Identifying a crystal with a specified band gap among crystals that contain aluminium

We looked for a band gap of 0.72 eV, within 0.10 eV, among 8 crystals that contain aluminium. One candidate at a time was calculated with AM05 in Quantum ESPRESSO. Structural relaxation was carried out earlier with a separate method, PBEsol.

Each candidate is listed below with its known mean atomic mass.

| candidate | mean atomic mass (u) |
|---|---|
| AlGa3O6 (R3) | 33.21 |
| Sc5Al2InN8 (Cmm2) | 31.60 |
| AlCuSe2 (Pmn2_1) | 62.12 |
| AlInAsP (R3m) | 61.92 |
| Al4Ni3Cu (P4/mmm) | 43.44 |
| LaAlO3 (cubic perovskite) | 42.78 |
| YAlO3 (Imma) | 32.78 |
| GaAlN2 (R-3m) | 31.18 |

In earlier results for crystals that contain aluminium, crystals whose mean atomic mass is higher mostly have a smaller band gap. We rely on this trend when selecting candidates. For the first candidate, AlGa3O6, the band gap came out as 3.28 eV. To lower the result, the next candidate needed a higher mean atomic mass. AlInAsP, with 61.92 u, gave 0.76 eV. It is therefore the crystal that was looked for. The search required two runs.